**Matching a wanted band gap among crystals of four elements**

Here the question is which crystal among 12 crystals of four elements reaches a band gap of 2.45 eV, within 0.20 eV. We calculate the band gap candidate by candidate with PBE+D3(BJ) in VASP.

For every candidate the volume per atom is known from earlier calculations, and the table below summarises these values.

```
candidate    structure  volume per atom (Å³)
AlTlTeO2           R3m                 16.84
Cu2ZnSnS4          I-4                 19.65
WBrCl3O             P1                 24.48
InMoSbO6      P2_12_12                 13.99
Ta3Au2AsO13         Cm                 14.03
H7C2SN              Cc                  9.37
Cs2AgBiBr6       Fm-3m                 36.11
SrCdSiS4          Ama2                 23.36
H2CClF            P2_1                 14.07
H23C2NO10           P1                 10.75
BH12C3N            R3m                  7.77
ZnGaSiH           P3m1                 15.28
```

Among crystals of four elements, earlier results show that the band gap is mostly smaller when the volume per atom is larger, which gives us a sensible order in which to test the candidates.

The first candidate is Cu2ZnSnS4, and the calculation gives 0.18 eV. The result lies below the target. Following the rule of thumb, we pick a crystal whose volume per atom is smaller, namely H23C2NO10 (10.75 Å³), and obtain 4.70 eV. A straight line through the last two results puts the target at a volume per atom of about 15.18 Å³. Nearest remaining: ZnGaSiH (15.28 Å³), which gives 0.00 eV. A straight line through the last two results puts the target at a volume per atom of about 12.92 Å³. Of the candidates left, InMoSbO6 is closest, at 13.99 Å³. It gives 2.43 eV. That makes this crystal the one sought, and no further candidates need to be checked.